Finding a target minimum direct gap among crystals that contain germanium

Which of 14 crystals that contain germanium has a minimum direct gap of 1.28 eV, within 0.10 eV? The minimum direct gap is calculated with LDA in VASP, one candidate at a time. Before these calculations, the structures were relaxed with a different method, PBEsol. Each candidate is listed below with its known mean atomic mass.

```
candidate          mean atomic mass (u)
SiGeO4 (Cmmm)                     27.45
Si3Ge2SnN8 (C2/m)                 32.88
Cs2GeSnBr6 (P4/m)                 93.66
Ge2SnTe2Se (P3m1)                 99.69
GeSnTeS (R3m)                     87.75
Ti2NiPtGe2 (R3m)                  82.46
SiGe3 (R-3m)                      61.49
Ge2SnTe2Se (Cm)                   99.69
ZnSi2GeO7 (C2)                    27.83
GeSe (R3m)                        75.80
Si3Ge2 (C2/m)                     45.90
Ge3Sn3N8 (Pm)                     49.01
GeSn6C5 (R3)                      70.41
Si6GeC5 (R3)                      25.10
```

For crystals that contain germanium, a higher mean atomic mass mostly goes with a smaller minimum direct gap. The search uses this trend to pick candidates. We start with GeSnTeS. The calculated minimum direct gap is 0.20 eV. Since the result is too low, SiGe3 comes next. Its mean atomic mass of 61.49 u is lower. The calculation gives 0.17 eV. The result for SiGe3 moved away from the target. This goes against the rule of thumb. So the mean atomic mass is not all that counts. The search goes on. Since the result is too low, Si3Ge2SnN8 comes next. Its mean atomic mass of 32.88 u is lower. The calculation gives 1.23 eV. This is the crystal that was sought.